Tuning the density of states near the Fermi level of LiHfGa (P-6m2) by thickness of a film with (11-20) faces

Calculations with PBE, run in VASP, were set up to find the thickness of a film with (11-20) faces at which the density of states near the Fermi level of LiHfGa (P-6m2) reached 1.164 states/eV per atom, give or take 0.004 states/eV per atom. Only a fixed set of settings was available for the simulations: 4.4, 6.6, 8.8 and 11 Å.

The first run, at 6.6 Å, gave 1.151 states/eV per atom. Since the result fell short and a single run said nothing about the direction, 4.4 Å was tried next. It gave 1.162 states/eV per atom. That was close enough to 1.164 states/eV per atom, and the search ended after two runs.